We look for the strain along [001] under uniaxial stress that brings the density of BiSb (P2_1/m) to 8.109 g/cm³ (tolerance 0.008 g/cm³), calculating with PBE in Quantum ESPRESSO. Runs are restricted to -3, -2, -1 and 0 %, and no other settings can be requested.

A first run at -2 % yields 8.059 g/cm³.

So far the result is too low. It is known that stretching a crystal usually lowers its density, so -3 % is the next setting to try. It gives 8.106 g/cm³. This is within the tolerance, so the search ends.